## Minimum direct gap of CdSe (zinc blende) as a function of pressure

For CdSe (zinc blende), the pressure is sought at which the minimum direct gap equals 0.633 eV to within 0.010 eV. The runs are done with PBEsol in VASP. The available settings are limited to 0, 2, 4, 6 and 8 GPa.

The search starts at 0 GPa, which gives 0.475 eV. An end-of-range setting was used first. Its value was too low, and only one direction was left open. The next run, at 2 GPa, gave 0.544 eV. A linear estimate from the last two results puts the target near 4.6 GPa. The closest setting is 4 GPa, which gives 0.603 eV. The last step went the right way but not far enough, so the next run is at 8 GPa. It gives 0.701 eV. By a straight line through the two latest values, the target lies at about 5.2 GPa. At 6 GPa, the nearest setting, the result is 0.655 eV. The search ends without a match. The target of 0.633 eV lies between the results for 4 GPa and 6 GPa, which are adjacent settings. Neither is within the tolerance. The nearer one is 6 GPa, with 0.655 eV, and linear interpolation puts the target at about 5.2 GPa.

The table below lists all runs described above, in the order in which they were made.

\begin{tabular}{lr}
\hline
pressure (GPa) & minimum direct gap (eV) \\
\hline
0 & 0.475 \\
2 & 0.544 \\
4 & 0.603 \\
8 & 0.701 \\
6 & 0.655 \\
\hline
\end{tabular}